WMoSe2S2 (Cm): search over biaxial strain in the (100) plane for a target mean nearest-neighbour distance

Using r2SCAN+D3(BJ) in VASP, I vary the biaxial strain in the (100) plane until the mean nearest-neighbour distance of WMoSe2S2 (Cm) is 2.4502 Å to within 0.0010 Å. I can only run the calculations at -1.5, -0.75, 0, +0.75 and +1.5 %.

Run 1 at 0 %: 2.4407 Å.
Result is too low. From physics, stretching a crystal usually moves its atoms apart. Next I ran +0.75 %, and it gave 2.4457 Å.
By a straight line through the last two results, the target lies at about +1.43 %. I ran the nearest setting, +1.5 %, and got 2.4509 Å.
Good enough: the result is within tolerance, and I made three runs in total.

I list every run so far below, in the order in which it was made.

```
strain (%)  mean nearest-neighbour distance (Å)
0                                        2.4407
0.75                                     2.4457
1.5                                      2.4509
```